For Al2Ga2SnO8 (C2/m), the task is to tune the biaxial strain in the (001) plane until the density is 4.836 g/cm³, within 0.010 g/cm³. Each setting is calculated with SevenNet-0 in SevenNet. The setup allows runs at -1, 0, +1 and +2 % only, and nothing in between.

Our first calculation was done at 0 %. It gives 4.965 g/cm³. Our current value was too high. Physics helps here: stretching a crystal usually lowers its density. That fixes the side of the next setting, +1 %, and the run there gave 4.898 g/cm³.

The last two runs define a straight line that crosses the target at about +1.9 %. At +2 %, the closest setting we can use, the result is 4.832 g/cm³. This lies close enough to the target value of 4.836 g/cm³, so no further runs are needed.